Finding the biaxial strain in its plane that gives Sn2CO2 (single layer) a chosen ionisation energy

This section searches for the biaxial strain in its plane that brings the ionisation energy of Sn2CO2 (single layer) to 7.28 eV, to within 0.02 eV, using r2SCAN calculations in VASP 6.6.1. Only the settings 0, +1.5, +3 and +6 % are available for runs.

The first run, at 0 %, gives 7.34 eV. The search began at the edge of the available settings, where the result came out too high. This leaves one direction open, and the run with +3 % gives 7.19 eV. A straight line through the last two runs reaches the target at about +1.2 %. The nearest available setting is +1.5 %, which gives 7.27 eV. Since this falls within the tolerance, the search is complete after three runs.